Target: an electron affinity of 4.692 eV ± 0.008 eV for BiSb5Se9 (single layer). Runs with HSE06@PBE in GPAW 26.7.0 vary the strain along the line at right angles to a shortest lattice vector under uniaxial stress until the target is met. All structures were relaxed with PBEsol before these calculations. Runs are possible only at 0, +0.8, +1.6 and +2.4 %.

The first try uses 0 % and yields 4.636 eV.

The opening run takes an extreme setting. Its value comes out too low, so only the settings on one side stay in play. Next is +1.6 %, which gives 4.741 eV.

By a straight line through the two latest runs, the target falls at about +0.85 %. The closest setting, +0.8 %, yields 4.687 eV.

That is within the tolerance. The search ends after three runs.